Among 10 films with (001) faces, I looked for one with an ionisation energy of 6.7 eV, within 0.1 eV, calculating one at a time with PBE+D3(BJ) in GPAW. For the geometries, I used structures relaxed with PBEsol.

The table below collects the band gap of the candidates from earlier calculations.

| candidate | crystal structure | film | band gap (eV) |
|---|---|---|---|
| LiF(001) | rock salt | 4.0 Å | 6.77 |
| GaInO3(001) | C2/m | 11.8 Å | 0.57 |
| GeO2(001) | rutile | 11.6 Å | 0.53 |
| CaBr2(001) | Pnnm | 8.6 Å | 4.43 |
| NaPF6(001) | Fm-3m | 3.9 Å | 7.08 |
| Na2CdSnS4(001) | I-42m | 6.6 Å | 0.69 |
| LiSbS2(001) | C2/c | 8.2 Å | 0.45 |
| SiO2(001) | P4_12_12 | 5.3 Å | 3.42 |
| SiGeO4(001) | P2_1/c | 4.7 Å | 4.34 |
| GeSnO4(001) | P2_1/c | 9.8 Å | 0.89 |

To choose, I relied on what earlier results show for films with (001) faces: where the band gap is larger, the ionisation energy is mostly higher too. The first candidate was LiF(001), and its ionisation energy came out as 7.6 eV. The value was above the target. Going to a smaller band gap meant CaBr2(001), at 4.43 eV, which gave 6.7 eV. This one fits, and the search ended after two runs.